### Dependence of the minimum direct gap of LuTaO4 (P2/c) on strain along [010] under uniaxial stress

We sought the strain along [010] under uniaxial stress at which the minimum direct gap of LuTaO4 (P2/c) reaches 6.29 eV, within 0.01 eV, using HSE06@PBE calculations in GPAW. Before these calculations, the structures were relaxed with PBEsol, which is a different method. No setting other than -1, 0, +1 and +2 % is accessible to the calculations.

We started at 0 % and obtained 6.34 eV. Since one run alone gives no direction and the value was too high, a second run followed at +1 %. It yielded 6.37 eV. A linear estimate from the last two runs places the target near -1.7 %. We used the nearest available setting, -1 %, and obtained 6.29 eV. This run, at -1 %, gave 6.29 eV and met the target. In total, the search took three runs.